# Tuning the lattice parameter a of Al3B5As8 (Pm) by varying the pressure

In this example, the pressure is sought at which the lattice parameter a of Al3B5As8 (Pm) reaches 8.35 Å, within 0.01 Å. The question is answered by calculations with rev-vdW-DF2 in Quantum ESPRESSO 7.5. Runs are restricted to a fixed set of settings, namely 0, 2, 4 and 6 GPa.

First, the calculation is run at 0 GPa, giving 8.42 Å. A value that is too high has been obtained. As pressure usually shortens the lattice parameters, the next run is made at 4 GPa. This run yields 8.38 Å. If a straight line is drawn through the last two results, the target is reached at about 7.0 GPa. The run is made at the nearest available setting, 6 GPa, and gives 8.35 Å. The difference from the target, 8.35 Å, is now within the tolerance, so the search can be ended.